# Finding the biaxial strain in the (0001) plane at which Ge (P6_3/mmc) reaches a chosen density

The question here is at which biaxial strain in the (0001) plane the density of Ge (P6_3/mmc) reaches 5.213 g/cm³, within 0.020 g/cm³. Calculations with PET-OMAD-S in UPET answer it. Since the calculations can only be done at -2, -1, 0, +1 and +2 %, the question really comes down to which of these settings gets closest.

The first run, at 0 %, gives 5.294 g/cm³.

The current result is too high, and stretching a crystal usually lowers its density. Putting those two together, the next setting to try was +2 %. It gave 5.128 g/cm³.

A linear estimate from the last two runs suggests +1.0 %. I ran the nearest available setting, +1 %, and got 5.211 g/cm³.

Since this is within the tolerance, the search is finished, with three runs in total.

Here are the same runs again as a table, in the order they were done.

```
strain (%)  density (g/cm³)
0                     5.294
2                     5.128
1                     5.211
```